Which of these 12 crystals of four elements has a band gap of 1.23 eV, within 0.20 eV? To answer that, the candidates were calculated one at a time with SCAN in VASP. What we did know from the start is the mean atomic mass of each crystal:

| candidate | mean atomic mass (u) |
|---|---|
| ZnFeCoSi (F-43m) | 52 |
| Al4Ir2Ru2Mo (P3m1) | 88 |
| Hf2RuWN4 (Pmmm) | 87 |
| Y2Sc5GaN8 (C222) | 37 |
| BaSrZr2O6 (Amm2) | 50 |
| Ba2ZrHfO6 (P4/mmm) | 64 |
| KYSn2O6 (Fm-3m) | 46 |
| InNiAuSn (P3m1) | 122 |
| NaGa2AgTe4 (I-4) | 98 |
| ScAlGaN3 (I4mm) | 31 |
| Hg7Te5SeS (Cm) | 154 |
| BaTa2Bi2O9 (I4/mmm) | 76 |

For crystals of four elements, earlier results suggest a trend: the mean atomic mass and the band gap tend to move in opposite directions, so those with a higher mean atomic mass mostly have a smaller band gap. This guides which one to pick.

The first candidate is Hg7Te5SeS, and its band gap comes out at 0.00 eV. Since the value falls short, the next candidate is InNiAuSn, whose mean atomic mass of 122 u is lower. The result is 0.00 eV. Too low, so the next choice is a crystal whose mean atomic mass is lower. That is Hf2RuWN4, at 87 u, and it comes out at 0.00 eV. That is too low, so the next candidate should have a lower mean atomic mass: ZnFeCoSi, with a mean atomic mass of 52 u. It gives 0.00 eV. The value is too low. Going to a lower mean atomic mass leads to ScAlGaN3 at 31 u, which gives 1.22 eV. This crystal is the answer, since its result is within the tolerance of the target.